Searching crystals of space group C2/m for a given density

This search runs through 13 crystals of space group C2/m one by one. It stops at a density of 6.48 g/cm³, within 0.30 g/cm³. All calculations use MACE-MPA-0 in MACE.

Below, each candidate appears with its known mean atomic mass.

```
candidate	mean atomic mass (u)
Al4Cu	34.3
Ba2YTaO6	64.1
Co3Ir2Si10	56.1
HfTa2Mo2C5	79.2
AlB5O	13.9
Mg4Zn3O7	29.0
Li2ScAsS4	32.7
WMo2N3	69.6
Sb4TeSeO4	75.8
Rb2LaLuS4	76.6
Ti3SiO8	25.0
Li2PdO2	30.5
Cr3Te4	95.2
```

The choice is guided by earlier results for crystals of space group C2/m. There, a higher mean atomic mass usually means a higher density. The opening candidate, Al4Cu, yields 3.69 g/cm³. The value lies below the target. A candidate with a higher mean atomic mass is needed. Co3Ir2Si10, at 56.1 u, gives 6.65 g/cm³. This is the crystal sought. The search ends after two runs.